Setting the lattice parameter c of CdSe (wurtzite) by varying the share of Cd replaced by Zn

At which share of Cd replaced by Zn does the lattice parameter c of CdSe (wurtzite) come to 6.6732 Å, within 0.0200 Å? This is determined with PET-OMAD-S in UPET 0.3.1. Calculations are available for 0, 25, 50, 75 and 100 % only.

The first calculation, at 25 %, results in 6.9213 Å. Too high a value is obtained, so a second run is made at 50 % to establish the direction. The result is 6.7888 Å. A straight line through the last two runs reaches the target at about 72 %. The nearest available setting, 75 %, gives 6.6803 Å. This result lies within the tolerance, so no further runs are made.